Which crystal, of 11 crystals that contain aluminium, reaches a formation energy of −0.270 eV/atom, within 0.020 eV/atom? Candidates are calculated singly with PET-OMat-S in UPET. The table lists the mean nearest-neighbour distance of each candidate, taken from earlier calculations.

| candidate | mean nearest-neighbour distance (Å) |
|---|---|
| ZnAlSbTe (R3m) | 2.666 |
| Al5Ga3N8 (Cm) | 1.912 |
| YMn2Al3 (P6/mmm) | 2.647 |
| TiAlCoPt (Pmmm) | 2.620 |
| AlCu2Ir (R3m) | 2.501 |
| AlGa2SbAs2 (Cm) | 2.518 |
| Al3Sb2P (Imm2) | 2.494 |
| V3Al3BiSb2 (C2) | 2.753 |
| Al6CoNiRu (Imm2) | 2.463 |
| Mn2AlP (P2_1) | 2.295 |
| Al4W (I4/m) | 2.670 |

In earlier results for crystals that contain aluminium, mean nearest-neighbour distance and formation energy mostly rise together. A candidate with a larger mean nearest-neighbour distance is therefore expected to have a higher formation energy.

AlCu2Ir comes first. Its formation energy is −0.243 eV/atom. Above the target. Al3Sb2P has a smaller mean nearest-neighbour distance, 2.494 Å, and gives −0.275 eV/atom. This crystal meets the target of −0.270 eV/atom, and the search ends after two runs.